To find a crystal with a bulk modulus of 79.2 GPa within 2.0 GPa among 13 crystals that contain phosphorus, candidates are calculated one after another with PBE in the unnamed plane-wave code.

Earlier calculations give the volume per atom of each candidate, listed in the table below.

| candidate | volume per atom (Å³) |
|---|---|
| In6Sb3As2P (P31m) | 32.415 |
| AlIn2Sb2P (P3m1) | 30.893 |
| Al6Sb3AsP2 (Cm) | 25.716 |
| CaMgV2P4 (P4/mmm) | 17.285 |
| Ga2AsP (R3m) | 22.303 |
| GaB5P6 (P31m) | 13.023 |
| Ga2PN (P3m1) | 16.127 |
| Y4P3F3 (P2/m) | 22.192 |
| Y3ZnTlP4 (P-43m) | 30.341 |
| In2PN (P3m1) | 20.985 |
| In3As2P (P3m1) | 28.554 |
| Al2AsP (Cm) | 22.135 |
| NiSnPF (P4/mmm) | 17.427 |

For crystals that contain phosphorus, earlier results link a larger volume per atom with a lower bulk modulus in most cases, which indicates where to look next.

The first candidate is In6Sb3As2P, with a bulk modulus of 42.3 GPa. Since the result falls short of the target, the next choice is Al6Sb3AsP2, whose volume per atom of 25.716 Å³ is smaller. It yields 59.6 GPa. The last two results, taken along a straight line, suggest a volume per atom of roughly 18.126 Å³. Among the candidates left, NiSnPF with 17.427 Å³ is the closest match and gives 63.3 GPa. The value is too low, which points to a smaller volume per atom. The next candidate, GaB5P6 at 13.023 Å³, gives 141.9 GPa. A linear estimate from the last two results places the target near a volume per atom of 16.536 Å³. The closest remaining candidate is Ga2PN (16.127 Å³), which yields 100.8 GPa. Joining the last two points by a straight line gives about 17.758 Å³ as the volume per atom for the target. Among those left, CaMgV2P4 at 17.285 Å³ is nearest, with a result of 78.6 GPa. This is the crystal sought, and the search ends.